I want the biaxial strain in the (110) plane at which SiC (zinc blende) has a mean nearest-neighbour distance of 1.8947 Å, to within 0.0004 Å. The runs are r2SCAN calculations in the unnamed plane-wave code. The settings available to me are 0, +0.5, +1 and +1.5 %, and no others.

Starting point: 0 %, giving 1.8863 Å. The last result is too low, and stretching a crystal usually moves its atoms apart. I therefore chose +0.5 % as the next setting. Result: 1.8892 Å.

A straight line through the last two runs reaches the target at about +1.45 %. The nearest available setting is +1.5 %, which gives 1.8948 Å. That is inside the tolerance, and I need no further runs.